The longitudinal speed of sound of crystals of two elements and a search for a chosen value

We are looking for a crystal among 10 crystals of two elements whose longitudinal speed of sound is 4.578 km/s to within 0.100 km/s. The longitudinal speed of sound is calculated for one candidate after another, using RPBE in SIESTA.

For each candidate we already know the mean atomic mass, as the following table shows.

```
candidate    structure  mean atomic mass (u)
SnC        zinc blende                 65.36
WS3          ReO3 type                 70.00
WO3          ReO3 type                 57.96
ZnTe       zinc blende                 96.49
CdTe       zinc blende                120.00
ScAg         CsCl type                 76.41
NiSi2         fluorite                 38.29
InAs              Pa-3                 94.87
CdSe       zinc blende                 95.69
GaAs              Pa-3                 72.32
```

A useful guide here comes from earlier results for crystals of two elements. In these, a higher mean atomic mass is mostly found together with a lower longitudinal speed of sound, and we chose candidates accordingly.

1. The first candidate is CdSe, and its longitudinal speed of sound comes out as 3.400 km/s.
2. That is too low. The next candidate should have a lower mean atomic mass, so we choose ScAg, with 76.41 u, and obtain 4.546 km/s.

That matches the target of 4.578 km/s, and so this crystal is the one sought. The search took two runs in total.